The question is which of 13 crystals of space group R3 that contain phosphorus has a maximum zone-centre phonon frequency without LO shift of 465.38 cm⁻¹, within 40.00 cm⁻¹. I calculated the maximum zone-centre phonon frequency without LO shift with MACE-MPA-0 in MACE, one candidate at a time. Here are the candidates with their known mean atomic mass:

```
candidate	mean atomic mass (u)
AlGa4InP6	51
In8AsP7	76
In6SbAs4P	95
GaIn6P7	70
Al8AsP7	32
SnSbPS6	52
Na3PH6O7	13
Cu3PO4F3	31
Ag6SbPSe6	91
Pt3PO4F3	67
Li2BiPO6	35
CsNiP3O9	31
Pt4SbP7	93
```

What helps here is that, in earlier results for crystals of space group R3 that contain phosphorus, a higher mean atomic mass has mostly come with a lower maximum zone-centre phonon frequency without LO shift. So the mean atomic mass can guide which one to check.

I started with In6SbAs4P, which gives 290.74 cm⁻¹.

The value falls short, so the search moves to a lower mean atomic mass. Pt4SbP7, with 93 u, comes out at 437.71 cm⁻¹.

This crystal fits 465.38 cm⁻¹, which means the search is over after two runs.